To find which of 10 crystals of space group P4/mmm that contain iridium reached an elastic constant C33 of 249 GPa, within 5 GPa, candidates were calculated singly with SevenNet-0 in SevenNet 0.13.0.

Earlier calculations had already given the formation energy of each candidate, as listed below.

```
candidate    formation energy (eV/atom)
Ti2Ta2NbIr5                     -0.6756
MnAl2Ir                         -0.6479
Sr2IrSnO6                       -1.8682
TaCo2Ir                         -0.3525
Ca2IrSnO6                       -1.7664
Al2RhIr                         -1.0199
Al2CuIr                         -0.6443
Sr2ZrIrO6                       -2.3897
Al2CuIrRu2                      -0.3716
TaRhIr2                         -0.6832
```

For crystals of space group P4/mmm that contain iridium, earlier results suggested that a higher formation energy usually meant a lower elastic constant C33, so the search followed that lead.

The first candidate was Al2CuIr, with an elastic constant C33 of 204 GPa. The value was too low, pointing to a lower formation energy. The next candidate, Al2RhIr with -1.0199 eV/atom, gave 252 GPa. This was the crystal in question, since its value lay within the tolerance of the target.